Matching a chosen shear modulus within a set of crystals that contain indium

This search goes through 16 crystals that contain indium looking for a shear modulus of 12.57 GPa within 3.00 GPa. The shear modulus of each candidate comes from a separate PET-OMat-S+D3(BJ) calculation in UPET. Each candidate's mean nearest-neighbour distance is known from previous calculations and is listed below.

| candidate | mean nearest-neighbour distance (Å) |
|---|---|
| AlInAsN3 (P2_1) | 1.9125 |
| GaIn5Se5S (Cm) | 2.5839 |
| AlGa3In2N6 (Cm) | 1.9671 |
| GaInSe3 (R3m) | 2.5184 |
| In4BSb3As2 (Cm) | 2.4903 |
| Al2GaInSbAsP2 (Cm) | 2.4573 |
| AlGaInSe2S (Cm) | 2.4314 |
| In6Te2Se3S (Cm) | 2.6579 |
| GaIn2Se3 (C2/m) | 2.5894 |
| ScInCu2O4 (R-3m) | 1.9127 |
| AlInSbP (Cm) | 2.4864 |
| Y2ScInN4 (C2/m) | 2.3265 |
| AlIn3Sb2P2 (Amm2) | 2.5622 |
| InHO2 (Pa-3) | 1.4624 |
| GaIn2P3 (I-4m2) | 2.4641 |
| Al3GaIn4Se6S2 (P3m1) | 2.5312 |

For crystals that contain indium, earlier calculations suggest that as mean nearest-neighbour distance rises, shear modulus tends to fall. The choice of the next candidate follows this trend.

First up is Y2ScInN4. The calculation gives a shear modulus of 106.10 GPa. We need to come down, so we try In6Te2Se3S, whose mean nearest-neighbour distance of 2.6579 Å is larger. The calculation gives 13.17 GPa. That meets the target: In6Te2Se3S gives 13.17 GPa. The search took two runs.